Setting the band gap of Na2WO4 (spinel) by pressure

At what pressure does the band gap of Na2WO4 (spinel) reach 6.80 eV, within 0.03 eV? Calculations with HSE06@PBE in GPAW 26.7.0 answer this. PBE was used for the relaxation that preceded these calculations. The available settings are 0, 5, 10 and 20 GPa. No others can be computed.

The first setting tried is 20 GPa. It yields 7.07 eV.

The value from the first run is too high. That run used an extreme setting, so every remaining setting lies on one side. We try 5 GPa next and get 6.78 eV.

That is within the tolerance, so no further run is needed. Total: two runs.